Among 9 crystals with the wurtzite structure, a crystal with a band gap within 0.20 eV of 2.48 eV is sought. Each candidate is calculated in turn with PBE+D3, using SIESTA 5.4.2.

The formation energy of each candidate, known from earlier calculations, is listed below.

```
candidate,formation energy (eV/atom)
BeTe,-0.2004
GaP,-0.4293
InN,-0.0910
BeSe,-0.7090
ZnO,-1.4877
GaSb,-0.1613
BeO,-2.7903
GaN,-0.6707
ZnTe,-0.2972
```

Among crystals with the wurtzite structure, a higher formation energy has mostly gone with a smaller band gap in earlier results, and the search uses this as a guide.

1. For the first candidate, BeSe, the band gap comes out as 3.91 eV.
2. Above the target, the search moves to a higher formation energy and takes GaSb (−0.1613 eV/atom). This gives 0.00 eV.
3. From a straight line through the two latest results, the target corresponds to a formation energy of roughly −0.5087 eV/atom. Among the remaining crystals, GaP (−0.4293 eV/atom) is closest. Its result is 1.37 eV.
4. A straight line through the last two results puts the target at a formation energy of about −0.6464 eV/atom. Of the remaining candidates, GaN comes nearest (−0.6707 eV/atom) and gives 1.83 eV.

After four runs, the search was closed without finding the sought crystal. The results indicate that a match requires formation energy from −0.7090 eV/atom to −0.6707 eV/atom. None of the candidates not yet computed lies within these bounds. The best result was 1.83 eV, obtained for GaN.